The aim of this search is to find the share of Cu replaced by Ni at which the lattice parameter a of AlCu3 (Fm-3m) reaches 5.664 Å, within 0.004 Å. The question is answered with PET-OMat-S calculations in UPET 0.3.1. The calculations are possible at the settings 0, 16.7, 41.7, 91.7 and 100 % and at no others.

At 16.7 %, the first run gives a value of 5.797 Å.
The result so far is too high, but with only one point the direction of change is not yet known. A second run at 41.7 % gives 5.746 Å.
By a linear estimate from the two most recent runs, the target lies at about 81.9 %. The calculation at the nearest available setting, 91.7 %, gives 5.665 Å.
With this result the target of 5.664 Å is met within the tolerance, and the search ends.